# A search of crystals of space group R3m that contain oxygen for a given effective electron mass

Out of 11 crystals of space group R3m that contain oxygen, I looked for one with an effective electron mass of 0.40 mₑ, within 0.01 mₑ. Each candidate was calculated in turn using PBE in SIESTA. Before these calculations, the structures were relaxed using a different method, PBEsol.

For each of the candidates, the band gap is known from previous calculations. These values are given below.

```
candidate   band gap (eV)
Zn3In2O6              0.8
ScGaHgO4              1.1
ScZnAlO4              3.4
Mg3GaInO6             2.2
Zn3Ga2O6              1.2
ZrHfSn2O6             2.7
Zn2In2CdO6            0.3
Ca3SbPO8              3.2
Ca3AsPO8              4.3
Zn3Al2O6              1.9
Sc2Zn2CdO6            1.5
```

Earlier results for crystals of space group R3m that contain oxygen show that those with a larger band gap mostly have a larger effective electron mass, and this was used to guide the choice of candidates. The calculation for Zn3Ga2O6, the first candidate, gives 0.20 mₑ. The value is below the target, so the next candidate has a larger band gap. This is Ca3SbPO8 (3.2 eV), which gives 0.45 mₑ. The last two results give a linear estimate of about 2.8 eV for the band gap. Among those left, ZrHfSn2O6 comes nearest at 2.7 eV, and its result is 0.40 mₑ. This is close enough to 0.40 mₑ to meet the tolerance, so this crystal is the one that was wanted.